# Matching a target minimum direct gap among crystals of four elements

The search looked for a minimum direct gap of 1.6 eV, within 0.1 eV, among 15 crystals of four elements. Each candidate was calculated in turn in CP2K 2026.2 at the PBE level.

Earlier calculations had given the formation energy for each candidate, listed in the table below.

\begin{tabular}{lr}
\hline
candidate & formation energy (eV/atom) \\
\hline
TiSi2SnO8 (Pm) & -2.2803 \\
Ga3In4BN8 (Pm) & -0.0751 \\
KSrIn3P4 (P-43m) & -0.1139 \\
Al2Ga2AsP3 (R3m) & -0.5196 \\
KLaHf2O6 (P4/mmm) & -3.3257 \\
BaSr2Hf3O9 (P-3m1) & -3.4279 \\
BaAlGeH (P3m1) & -0.5255 \\
Ga2In2AsP3 (Cm) & -0.3143 \\
KSn2BiO6 (Pmm2) & -1.3937 \\
Ba2NbBiO6 (Amm2) & -2.3802 \\
Al2Cu2TeSe3 (C2) & -0.5339 \\
Sr3Ti2SnO9 (P4/mmm) & -2.7691 \\
Zr2SiGeO8 (I-4) & -2.7573 \\
Sr3MgPtO6 (R-3c) & -2.2327 \\
ScNbPb2O6 (P4/mmm) & -2.2630 \\
\hline
\end{tabular}

In earlier results for crystals of four elements, those with a higher formation energy tended to have a smaller minimum direct gap. Candidates were chosen with this in mind.

The calculation for KLaHf2O6, the starting candidate, gave 3.7 eV. A candidate with a higher formation energy was needed because the result was too high. KSn2BiO6, with -1.3937 eV/atom, gave 1.7 eV. The search ended here, since this was the crystal that had been sought.